**Finding the share of Zn replaced by Hg that gives ZnTe (zinc blende) a chosen shear modulus**

Below, the share of Zn replaced by Hg is varied for ZnTe (zinc blende) until its shear modulus lies within 0.7 GPa of 16.9 GPa. The calculations were done in UPET 0.3.1 with PET-OMAD-S. Keep in mind that runs exist for 0, 25, 50, 75 and 100 % only.

We start at 100 %, which gives 8.8 GPa. With the first run at the edge of the range and its value too low, there is just one direction left. We continue with 75 % and obtain 13.7 GPa. Drawing a straight line through the last two results, we expect the target at about 59 %. The run at 50 %, the nearest setting we can use, gives 16.5 GPa. Since this is within the tolerance, the search is complete.

For reference, all of these runs are collected in the following table, in the order they were carried out.

| share replaced (%) | shear modulus (GPa) |
|---|---|
| 100 | 8.8 |
| 75 | 13.7 |
| 50 | 16.5 |